**A target density among crystals of two elements**

Which of 10 crystals of two elements has a density of 7.2 g/cm³, within 0.1 g/cm³? We calculated the density one candidate at a time with LDA in VASP.

Below, each candidate is shown with its known mean atomic mass.

| candidate | mean atomic mass (u) |
|---|---|
| NiSi (P2_13) | 43.4 |
| Ni3Ge (Cu3Au type) | 62.2 |
| Be3Rh (I4/mmm) | 32.5 |
| AlNi (rock salt) | 42.8 |
| SrTl (CsCl type) | 146.0 |
| CaZn3 (Cu3Au type) | 59.1 |
| BaH2 (Pnma) | 46.4 |
| YTl (zinc blende) | 146.6 |
| CoSi (rock salt) | 43.5 |
| InSb (P4/mmm) | 118.3 |

In earlier results for crystals of two elements, the density was mostly higher where the mean atomic mass was higher. The search uses this as a guide.

Starting with CaZn3, we obtain 5.4 g/cm³. This is too low, so we turned to a crystal with a higher mean atomic mass: InSb, whose mean atomic mass is 118.3 u, gives 7.2 g/cm³. This lies within the tolerance around the target of 7.2 g/cm³, so this crystal is the one sought, found after two runs.